# Adjusting biaxial strain in the (100) plane to reach a chosen mean nearest-neighbour distance in GaInCu2Se4 (I-4)

This search looks for the biaxial strain in the (100) plane at which GaInCu2Se4 (I-4) reaches a mean nearest-neighbour distance of 2.461 Å, within 0.001 Å. I ran the calculations with CHGNet 0.3.0 in the chgnet package. Only the settings -1.5, 0, +1.5 and +3 % are open to me for calculations.

Starting point: 0 %, result 2.467 Å. The last value was too high. Because stretching a crystal usually moves its atoms apart, I chose -1.5 % for the next run, and it gave 2.460 Å. The result lies within the tolerance of the target, so no further runs are needed.